## Finding the share of Th replaced by Y that gives ThP2 (Pnma) a chosen density

Calculations with PET-OMat-S, run in UPET, can tell us at which share of Th replaced by Y the density of ThP2 (Pnma) comes to 6.40 g/cm³, within a tolerance of 0.10 g/cm³. Only the following settings can be computed: 0, 25, 50, 75 and 100 %.

A first calculation at 0 % yields 7.49 g/cm³. The first run already used a setting at one end of the available range, and its result came out too high. That leaves only settings on one side to try, so the next run uses 50 %. It gives 6.02 g/cm³. The target is now enclosed by the results at 0 % and 50 %. The next step is 25 %, between them, which yields 6.76 g/cm³. The target of 6.40 g/cm³ lies between the results for 25 % and 50 %, two neighbouring settings, but neither of them comes within the tolerance. The closer of the two is 25 %, with 6.76 g/cm³. A straight line drawn between the two results would reach the target at about 37 %.